**HgTe (zinc blende): lattice parameter a against share of Hg replaced by Cd**

The goal is a lattice parameter a of 6.5170 Å for HgTe (zinc blende), within 0.0010 Å. The setting varied is the share of Hg replaced by Cd. Calculations use PBEsol in VASP 6.6.1. Runs are possible only at the following settings: 0, 25, 50 and 75 %.

At 50 %, the first run gives 6.5067 Å.
This value is too low. A single run does not show which direction raises it. A second run is therefore made at 0 %. It gives 6.5176 Å.
The result is close enough to the target. The search finishes after two runs.
From the runs, the setting for exactly 6.5170 Å is estimated at about 2.8 % by interpolation.